Finding the pressure that gives La2TiGaO6 (P4/mmm) a target change in volume per atom

Using CHGNet 0.3.0 as run in the chgnet package, calculations are performed for La2TiGaO6 (P4/mmm) at several values of the pressure until its change in volume per atom lies within 0.30 % of −8.45 %. Only the settings 5, 10, 15 and 20 GPa are available for the runs.

Starting at 5 GPa, the calculation returns −2.67 %. With the first run at an extreme setting and its value too high, all remaining choices lay on one side. Of these, 15 GPa was taken next. Its result was −6.83 %. A linear estimate from the last two points puts the target at roughly 18.9 GPa. The next run is therefore made at 20 GPa, the nearest available setting, and gives −8.66 %. The value now agrees with the target of −8.45 % within the tolerance, and the search is complete after three runs.